The question is which of 15 crystals that contain tin has a volume per atom of 20.30 Å³. A tolerance of 0.70 Å³ is allowed. Each candidate is calculated one at a time with r2SCAN in VASP.

We already know the mean atomic mass of every candidate. The table lists these values.

```
candidate           mean atomic mass (u)
Zn2SnO4 (Imma)                     44.78
MgIn2SnAs4 (I-4)                   84.04
CuSnO3 (R32)                       46.05
ZrZn4SiGeSnN8 (P1)                 42.76
NaSrSn2O6 (Cmmm)                   44.40
ZrSiGeSnO8 (Pmmm)                  36.55
Li2MgSn (P6_3/mmc)                 39.22
LiAg2Sn (Heusler)                  85.35
SnBiO4 (I-4m2)                     65.28
PdSn (NiAs type)                  112.56
In3Ag2Sn (C2/m)                   113.15
Sn5PbTe6 (C2/m)                   130.53
PtSnO2 (R-3m)                      86.45
Cu5AuSn6 (P-3m1)                  102.25
Mg4SnPbP4 (I-42m)                  54.70
```

Among crystals that contain tin, a higher mean atomic mass mostly goes with a larger volume per atom. Earlier results show this. We use it to pick the next candidate.

First candidate: LiAg2Sn, with a volume per atom of 18.12 Å³.

This is too low. So a crystal with a higher mean atomic mass comes next. That is PtSnO2, with a mean atomic mass of 86.45 u. It gives 14.69 Å³.

PtSnO2 did not behave as expected. Its value moved away from the target. The mean atomic mass alone does not decide the result. We continue. As the result is too low, In3Ag2Sn was taken next because of its higher mean atomic mass, 113.15 u, and it gives 22.82 Å³.

Draw a straight line through the last two points. It meets the target near a mean atomic mass of 104.87 u. Cu5AuSn6 is closest, at 102.25 u, and yields 19.33 Å³.

The last two results define a straight line. It reaches the target at a mean atomic mass of roughly 105.28 u. The nearest candidate left is PdSn, at 112.56 u, which gives 20.19 Å³.

This crystal is the one we were looking for. The search ends.